## Search over share of Y replaced by Ti for a target volume per atom in YN (rock salt)

The objective was a volume per atom of 14.24 Å³ (tolerance 0.30 Å³) for YN (rock salt), adjusted through the share of Y replaced by Ti. Runs were done in Quantum ESPRESSO with PBEsol. The available runs covered 0, 25, 50, 75 and 100 %, and nothing in between or beyond.

Run one was done at 75 % and gave 10.56 Å³. This was too low. With only one run, the direction was not yet known, so a second run was made at 25 %. It gave 13.06 Å³. A straight line through the last two runs reached the target at about 1 %. The nearest available setting was 0 %, which gave 14.31 Å³. The result met the target of 14.24 Å³ within the tolerance, so no further runs were made.